**Control of the density of Zn2CdSe2S (P3m1) by pressure**

We determine, with SevenNet-0 in SevenNet, the pressure at which Zn2CdSe2S (P3m1) attains a density of 4.946 g/cm³ to within 0.006 g/cm³. The accessible settings are restricted to 0, 0.5, 1 and 1.5 GPa.

A first calculation at 1 GPa yields 4.991 g/cm³. With the value too high, the next step follows from physics: pressure raises the density. Hence 0.5 GPa, giving 4.949 g/cm³. The result lies within tolerance, so the search stops after two runs.